## Setting the pressure to get the target density for NaNbSb2O6 (P4mm)

The question was what pressure brings the density of NaNbSb2O6 (P4mm) to 5.32 g/cm³, give or take 0.01 g/cm³. I searched for the answer with PBE+D3(BJ) in VASP. Any run I do has to be at one of 0, 1, 2 and 4 GPa, as no other settings are possible.

I began with 0 GPa, which gave 5.25 g/cm³. The last result was too low, and since pressure raises the density, 1 GPa was the sensible next setting. That run gave 5.31 g/cm³. That falls within the tolerance, so I did not need further runs. It took two runs in all.